Which of the crystals of space group C2 has the volume per atom I want?

The question now is which of 14 crystals of space group C2 has a volume per atom of 27.1 Å³, to within 0.6 Å³. I calculate the volume per atom with MACE-MPA-0 in MACE 0.3.16, one candidate at a time.

For every candidate the mean atomic mass is known in advance, as the following table shows.

```
candidate     mean atomic mass (u)
K6TaNbS16                       43
ZrTiO4                          34
Sn3Pb2C5                        83
HfWO5                           63
MgSi2SnO7                       28
GaIn10Sn                       111
ZrHfTi2Cr2N6                    46
Ga2Ag2Se3S                      78
Ge5Sn2Pb3                      122
Si3CO8                          19
Ti2SnO6                         34
LuInSi2O7                       42
NiPd5C2                         77
Al5Sb2As2P                      56
```

Within crystals of space group C2, earlier results point to a trend: the mean atomic mass and the volume per atom mostly increase together. I choose the next candidate with this in mind.

Starting with LuInSi2O7, I get 12.6 Å³. Since the value lies below the target, I choose a crystal with a higher mean atomic mass. This is Ge5Sn2Pb3 (122 u), which gives 30.7 Å³. A linear estimate from the last two runs gives a mean atomic mass of about 106 u. The closest candidate still available is GaIn10Sn, at 111 u, and it comes out at 26.7 Å³. This is close enough to the target of 27.1 Å³, so I stop here with this crystal after three runs.